Using PBE+D3(BJ) in the unnamed plane-wave code, we calculate the refractive index of 9 crystals of two elements one by one until a value of 1.826, within 0.050, is found. Earlier calculations provide the minimum direct gap of every candidate. These values are collected in the following table.

```
candidate         minimum direct gap (eV)
CdCl2 (fluorite)                    2.457
TiCl4 (C2/c)                        2.464
AsCl5 (P2_1/c)                      1.473
ZrCl4 (C2/c)                        3.500
WSe2 (P6_3/mmc)                     1.566
KF (rock salt)                      6.172
CaCl2 (R-3m)                        5.564
HfCl4 (C2/c)                        3.886
SnS2 (CdI2 type)                    1.700
```

Among crystals of two elements, a larger minimum direct gap mostly goes with a lower refractive index, as earlier results show. This tells us which candidates to try first. Starting with WSe2, we obtain a refractive index of 3.614. Too high. Following the rule of thumb, we move to a larger minimum direct gap and calculate KF (6.172 eV), which gives 1.409. A straight line through the last two results puts the target at a minimum direct gap of about 5.301 eV. Of the candidates left, CaCl2 comes nearest, at 5.564 eV, and it gives 1.678. Too low. Following the rule of thumb, we move to a smaller minimum direct gap and calculate ZrCl4 (3.500 eV), which gives 1.838. The result agrees with the target within the tolerance, so the search ends with this crystal.